We seek the pressure at which P (Pm-3m) has a volume per atom of 13.6 Å³, to within 0.1 Å³, and determine it with SCAN+rVV10 calculations in VASP. For this question the available settings are 0, 2.5, 5 and 10 GPa, and the answer must be drawn from among them.

Starting at 0 GPa, we find 14.2 Å³. It helps here to recall that pressure lowers the volume per atom. The value obtained so far is too high, so the next run uses 5 GPa, on the side this indicates, and yields 13.6 Å³. The target of 13.6 Å³ is thus met within the tolerance, and the search ends.